The task is to find the biaxial strain in the (001) plane at which the volume per atom of AlInP2 (P-4m2) reaches 22.444 Å³, within 0.020 Å³. PBEsol calculations in VASP 6.6.1 provide the answer. The available runs cover -1.5, -1, -0.5 and 0 % and no settings in between.

The search begins at 0 %, which gives 22.750 Å³.

The current result is too high, and stretching a crystal usually gives it more volume. The search therefore tries -0.5 % next and obtains 22.656 Å³.

The linear estimate from the last two runs puts the target near -1.63 %. We run the closest setting, -1.5 %, and get 22.443 Å³.

That result meets the tolerance, and the search ends after three runs.